The aim was to find the share of O replaced by N that brings the distance to the site's neighbours of AlGaO3 (Cm) to 1.9295 Å, within a tolerance of 0.0010 Å, on the basis of PET-OMat-S calculations carried out in UPET. Runs can be carried out only at 0, 5.56, 8.33 and 16.67 %, with no intermediate settings.

We began at 8.33 %, which yields 1.9244 Å. As the value falls short of the target and one run alone gives no indication of direction, we tried 16.67 % next and obtained 1.9296 Å. With this result inside the tolerance, the search stops, having taken two runs in total. Interpolation between the runs places the setting for exactly 1.9295 Å at roughly 16.51 %.